Pressure and the lattice parameter a of BaSrZr2O6 (P4/mmm)

The aim was to find the pressure that brings the lattice parameter a of BaSrZr2O6 (P4/mmm) to 5.851 Å, within 0.003 Å. I calculated it with rSCAN in VASP. I can only run the calculation at the following settings: 0, 1.5, 3, 4.5 and 6 GPa.

A first calculation at 0 GPa gives 5.902 Å.

So far the value is too high. Since pressure usually shortens the lattice parameters, I moved to 1.5 GPa, which gives 5.884 Å.

Drawing a straight line through the last two points puts the target at about 4.3 GPa. At 4.5 GPa, the closest available setting, the result is 5.851 Å.

The result meets the target of 5.851 Å within the tolerance, so the search ends after three runs.